Target minimum direct gap: a search among crystals of space group I-42d

The aim is to find, among 12 crystals of space group I-42d, one with a minimum direct gap of 3.51 eV within 0.10 eV. Candidates are calculated one by one using AM05 in VASP.

The candidates, with their known values of mean atomic mass, are as follows.

```
candidate,mean atomic mass (u)
AlAgTe2,97.51
AlCuS2,38.66
MgSiP2,28.58
ZnGeP2,49.99
LiAlS2,24.51
AlAgS2,49.74
LiAlSe2,47.97
SnSe2,92.22
AlAgSe2,73.20
LiAlTe2,72.28
SiO2,20.03
LiPN2,16.48
```

The choice of candidate is guided by earlier results for crystals of space group I-42d: in these, the mean atomic mass and minimum direct gap mostly move in opposite directions, so a higher mean atomic mass points to a smaller minimum direct gap. The first candidate is SnSe2, with a calculated minimum direct gap of 1.38 eV. The result lies below the target. We therefore move to a lower mean atomic mass and try ZnGeP2 (49.99 u), which gives 1.35 eV. The rule of thumb fails for ZnGeP2, whose result lies further from the target. The mean atomic mass alone does not decide the outcome, and the search carries on. Since the value is too low, LiPN2 is tried next because of its lower mean atomic mass of 16.48 u. Its result is 4.58 eV. The last two results, joined by a straight line, indicate a mean atomic mass of around 27.58 u. The closest candidate still available is MgSiP2 (28.58 u). Its result is 1.22 eV. A linear estimate from the last two results suggests a mean atomic mass of roughly 20.33 u. The nearest remaining candidate is SiO2, at 20.03 u, which yields 5.89 eV. A straight line through the last two results puts the target at a mean atomic mass of about 24.39 u. Of the remaining candidates, LiAlS2 comes closest (24.51 u), and it gives 3.54 eV. That matches the target within the tolerance, and the search stops.